For ZnO (wurtzite), the shear strain ε_xz is sought at which an energy above the undeformed crystal of 0.9 meV/atom is obtained, with a tolerance of 0.1 meV/atom. All runs were carried out with PBEsol in the unnamed plane-wave code. Runs can be carried out at +0.33, +0.67, +1, +1.33, +1.67 and +2 % and at no other settings.

At +1 %, a value of 0.5 meV/atom is obtained. The last value was found to be too low. This points to the side of +1.67 %, because the energy rises as the crystal is deformed further, and a value of 1.5 meV/atom was obtained with that setting. As the results at +1 % and +1.67 % lie on opposite sides of the target, +1.33 % is tried next, yielding 0.9 meV/atom. Since the deviation from 0.9 meV/atom is within the tolerance, this setting was accepted and the search was terminated after three runs.